**Which of the crystals that contain phosphorus has the formation energy I was after**

Which of 13 crystals that contain phosphorus has a formation energy of -0.2503 eV/atom, within 0.0400 eV/atom? I worked through them one at a time with PBEsol calculations in SIESTA 5.4.2. Here is the volume per atom for each candidate, taken from earlier calculations:

| candidate | volume per atom (Å³) |
|---|---|
| In5BP2N4 (P3m1) | 16.7 |
| GaFe2P (P2_1) | 11.5 |
| In6P5N (C222) | 23.8 |
| ZnSnAsP (I2_12_12_1) | 23.9 |
| MgAuP (P4/nmm) | 17.9 |
| In6SbAsP4 (Pm) | 27.8 |
| LiCu4As2P (P4/mmm) | 18.9 |
| SiGe5P8 (Pm) | 22.7 |
| TiWPC (P-6m2) | 12.3 |
| AlIn2P2N (Pm) | 20.0 |
| Al3CuP2Se2 (P-4m2) | 21.3 |
| TaVP2 (Imm2) | 14.3 |
| Hf2PC (R-3m) | 14.8 |

I chose the next candidate using a trend from earlier results: for crystals that contain phosphorus, a larger volume per atom mostly means a higher formation energy.

I began with LiCu4As2P. Its formation energy comes out at 0.1014 eV/atom. This is too high, so a crystal with a smaller volume per atom is next: Hf2PC, with 14.8 Å³. It gives -1.1839 eV/atom. A straight line through the last two results puts the target at a volume per atom of about 17.8 Å³. Of the candidates left, MgAuP comes nearest with 17.9 Å³, and it gives -0.2613 eV/atom. That does it: MgAuP gives -0.2613 eV/atom, close enough to -0.2503 eV/atom. It took three runs.